### Locating the biaxial strain in the (001) plane at which TaNbCN (P4/mmm) attains a given volume per atom

The task is to find the biaxial strain in the (001) plane that brings the volume per atom of TaNbCN (P4/mmm) to 10.71 Å³ within 0.04 Å³. To this end, calculations were performed with PBE in CP2K. The runs are restricted to -2.4, -1.2, 0, +1.2 and +2.4 %, and no other settings are available.

The initial run was made at 0 % and produced 10.91 Å³. It is established that stretching a crystal usually gives it more volume. Given that the value so far is too high, the next setting to examine is -1.2 %, and its result is 10.70 Å³. The result is within the tolerance, so no further runs are required.